The aim is to determine the share of Te replaced by Se for which Cd4HgTe5 (Imm2) attains a volume per atom of 30.932 Å³, within a tolerance of 0.200 Å³. The calculations are carried out in LAMMPS with Stillinger-Weber. Calculations are available only at the following settings: 0, 40, 60, 80 and 100 %.

The search begins at 80 %, where the result is 28.948 Å³. As the result falls short of the target and the direction of change is not yet known, a further run follows at 60 %, giving 30.143 Å³. Linear estimation from the two latest results suggests a setting of about 47 %. The nearest one available, 40 %, returns 31.367 Å³. Between the neighbouring settings 40 % and 60 % the result passes the target of 30.932 Å³, but neither setting comes within the tolerance. The setting 40 % gives the closest value, 31.367 Å³. Interpolating linearly, the target would be reached at roughly 47 %.